### Determination of the thickness of a film with (111) faces at which Mg2Ge (antifluorite) attains a target ionisation energy

To locate the thickness of a film with (111) faces giving an ionisation energy of 3.42 eV (within 0.01 eV) for Mg2Ge (antifluorite), a series of r2SCAN calculations was run in VASP 6.6.1. The grid of settings comprised 3.7, 7.4, 11 and 14.7 Å only.

Starting at 11 Å, we obtained 3.35 eV.

As the first result lay below the target and its dependence on the setting was not yet known, the next run was made at 7.4 Å. This gave 3.43 eV.

This lay close enough to the target of 3.42 eV, and the search stopped after two runs.